Target: electron affinity of 1.02 eV, tolerance 0.10 eV, among 10 films with (110) faces. Electron affinity is computed per candidate, using PBE in VASP 6.6.1. Geometry came from a prior PBEsol relaxation.

For each candidate, band gap is already known from earlier calculations:

\begin{tabular}{lrrr}
\hline
candidate & crystal structure & film & band gap (eV) \\
\hline
SrF2(110) & fluorite & 14.3 Å & 5.528 \\
InP(110) & zinc blende & 4.2 Å & 1.754 \\
SiGeO4(110) & C222\_1 & 10.0 Å & 3.792 \\
TiO2(110) & I4\_1/amd & 5.3 Å & 2.873 \\
CuBS2(110) & I-42d & 7.0 Å & 1.444 \\
C(110) & diamond & 20.1 Å, H-capped & 1.957 \\
CaCl2(110) & fluorite & 4.7 Å & 4.763 \\
HfSiO4(110) & I4\_1/amd & 9.3 Å & 4.514 \\
GaIn2N3(110) & – & 11 Å, Ga at the surface & 0.408 \\
Ge2Sb2Te5(110) & P-1 & 10.1 Å & 0.249 \\
\hline
\end{tabular}

The choice follows a trend seen before in films with (110) faces. A larger band gap there mostly means a smaller electron affinity.

GaIn2N3(110) is run first and gives 5.09 eV. Result too high. Next candidate CaCl2(110), band gap 4.763 eV, larger than before. Result 1.87 eV. The result is above target, so SrF2(110), with a larger band gap of 5.528 eV, is next. It gives 0.92 eV. Target met. This crystal ends the search after three runs.